## Ionisation energy among films with (110) faces

The aim is to find, among 8 films with (110) faces, one with an ionisation energy of 5.2 eV within 0.1 eV. Candidates are calculated one after the other with PBE+D3 in SIESTA 5.4.2. Before these calculations, all structures had been relaxed with PBE.

The following table gives each candidate with its band gap, taken from earlier calculations.

```
candidate        crystal structure    film  band gap (eV)
Na2LiGaAs2(110)               Cmce   4.6 Å           0.86
ZnGeP2(110)                  I-42d   3.9 Å           1.34
GaP(110)               zinc blende  11.7 Å           1.18
GeSnO4(110)                 I4_1md   4.7 Å           1.94
Mg2As2O7(110)                 C2/m   5.2 Å           3.14
In2Si2O7(110)                 C2/m  10.5 Å           1.98
SiGeO4(110)                 C222_1   5.1 Å           4.13
SiO2(110)                   C222_1  13.2 Å           1.45
```

Since earlier results for films with (110) faces mostly pair a larger band gap with a higher ionisation energy, the candidates are chosen accordingly.

A first calculation for SiO2(110) gives 6.5 eV.

Being above the target, this calls for a smaller band gap. Na2LiGaAs2(110), at 0.86 eV, gives 3.6 eV.

A straight line through the last two results puts the target at a band gap of about 1.19 eV. Of the remaining candidates, GaP(110) comes nearest (1.18 eV) and gives 5.2 eV.

The crystal matches the target value 5.2 eV within the tolerance, which ends the search.